Task: among 10 crystals of four elements, find one with a band gap of 2.58 eV, within 0.10 eV. Each candidate is calculated in turn with LAK in VASP. Before these calculations, the structures were relaxed with PBE. The candidates and their known mean atomic mass are listed here.

| candidate | structure | mean atomic mass (u) |
|---|---|---|
| CaZrAl2O6 | R32 | 28.13 |
| Lu2Zn4CoPb4 | Pmm2 | 136.29 |
| Sr2HfTaO6 | C2/m | 63.07 |
| MgTlPtSi | P6_3mc | 112.96 |
| ZrSi4GeN8 | I-4 | 27.73 |
| BaSrPtO4 | I4mm | 69.15 |
| Sn4BiSb3O14 | R-3m | 57.87 |
| GaAgSeS | I2_12_12_1 | 72.16 |
| Sr2HfTaO6 | P4/mmm | 63.07 |
| Ca3Ti2SnO9 | Amm2 | 31.91 |

The rule for crystals of four elements is simple. A higher mean atomic mass mostly comes with a smaller band gap. So mean atomic mass guides the search.

We begin with CaZrAl2O6 and get 4.26 eV. The result is above the target. We pick a crystal with a higher mean atomic mass. This is Sr2HfTaO6 (C2/m), at 63.07 u. It gives 0.00 eV. Linear estimate for the mean atomic mass: about 41.91 u. Nearest remaining candidate: Ca3Ti2SnO9, with 31.91 u. Result: 3.01 eV. This is too high, so we need a higher mean atomic mass. Sn4BiSb3O14 has 57.87 u. Its result is 2.54 eV. The result meets 2.58 eV. This is the crystal we sought, found after four runs.